### Search over shear strain between [110] and [001] for a target band gap in C (diamond)

This search looks for the shear strain between [110] and [001] that brings the band gap of C (diamond) to 5.85 eV within 0.01 eV. All runs use PBEsol0 in VASP 6.6.1. Relaxation of the crystal structures had been done beforehand with PBEsol. The available settings were limited to 0, +1.8, +3.6 and +5.4 %.

With the setting at 0 %, the first result is 5.98 eV. Starting at the edge of the range produced a result that was too high. The search therefore continues on the one remaining side with +1.8 %, for which the calculation gives 5.93 eV.

According to a straight line through the two latest runs, the target should be met near +4.7 %. The nearest setting, +5.4 %, gives 5.70 eV. The last two runs, joined by a straight line, point to about +3.1 %. The run is made at +3.6 %, the nearest available setting, with a result of 5.85 eV. This is within the tolerance, and the search ends after four runs.